To find which of 8 crystals of space group Immm came to a density of states near the Fermi level of 0.35 states/eV per atom, within 0.01 states/eV per atom, candidates were calculated singly in SIESTA with vdW-DF-C09.

The candidates are listed below with their known mean atomic mass.

| candidate | mean atomic mass (u) |
|---|---|
| HgPb2Te3 | 166.3 |
| Ba3Al2Si2 | 74.6 |
| Ba3Al2Sn2 | 100.5 |
| NiAsSe | 70.9 |
| NiAsTe | 87.1 |
| Ba3Al2In2 | 99.4 |
| Ba3Al2Pb2 | 125.8 |
| NiAsS | 55.2 |

The search was guided by a trend seen earlier for crystals of space group Immm: where the mean atomic mass was higher, the density of states near the Fermi level was mostly lower. The search began with Ba3Al2In2, which gave 1.12 states/eV per atom. The value lay above the target, so HgPb2Te3, with a higher mean atomic mass (166.3 u), followed. It gave 0.28 states/eV per atom. A candidate with a lower mean atomic mass was needed because the result was too low. Ba3Al2Pb2, with 125.8 u, gave 0.35 states/eV per atom. The crystal therefore met the requirement, and the search stopped here.